# Solution sheet: biaxial strain in the (001) plane and the band gap of Sc2InN3 (I4/mmm)

We look for the biaxial strain in the (001) plane that brings the band gap of Sc2InN3 (I4/mmm) to 0.44 eV. A deviation of 0.01 eV is allowed. The method is LDA, in CP2K. The geometries used here were relaxed with another method, PBEsol. We can run the calculation at -0.75, 0, +0.75 and +1.5 % only.

Start at 0 %. The result is 0.41 eV. Too low, and one run gives no direction. A second run follows at +1.5 %. It gives 0.46 eV. Draw a straight line through the last two results. It meets the target near +0.90 %. So the next run is at +0.75 %, which gives 0.44 eV. The value lies within the tolerance, so we stop.